# Step by step: reaching a chosen film height in InS (single layer) by changing the biaxial strain in its plane

Using PBEsol in VASP, we calculate the film height of InS (single layer) at several settings of the biaxial strain in its plane, looking for the one that gives 5.120 Å within 0.005 Å. Runs are available at 0, +0.8, +1.6 and +2.4 % and at no other settings.

A first calculation at 0 % yields 5.157 Å.
The value from the first run, made at the end of the range, is too high. The remaining settings all lie on one side, so +1.6 % comes next. It yields 5.088 Å.
The straight line through our last two points crosses the target near +0.86 %. Running at +0.8 %, the closest setting, gives 5.123 Å.
That result is close enough to 5.120 Å, and we can stop.